The question is at which biaxial strain in the (0001) plane the density of Si2GeC (R3m) reaches 3.73 g/cm³, within 0.01 g/cm³. Calculations with PET-OMat-S in UPET answer it. Values can be obtained at -1.6, -0.8, 0, +0.8 and +1.6 %, but not in between.

The first setting is 0 %. It gives 3.81 g/cm³.

The result so far is too high. Since stretching a crystal usually lowers its density, the next setting is +1.6 %. It gives 3.73 g/cm³.

The result is close enough to the target. The search took two runs.